### Finding the share of P replaced by As that gives AlP (zinc blende) a target mean nearest-neighbour distance

To find the share of P replaced by As that brings the mean nearest-neighbour distance of AlP (zinc blende) to 2.3963 Å (within 0.0040 Å), I ran a series of LDA calculations with GPAW. You can't pick an arbitrary value here. Runs are possible only at 0, 25, 50, 75 and 100 %.

At 0 % the result is 2.3541 Å.

The first run already used the setting at the end of the range, and the value came out too low. That leaves only the settings on one side to try, so the next run was 25 %. It gave 2.3689 Å.

A linear estimate from the last two runs says about 71 %. So the next run is at 75 %, the nearest available, giving 2.3980 Å.

The result is within the tolerance around the target, which ends the search after three runs.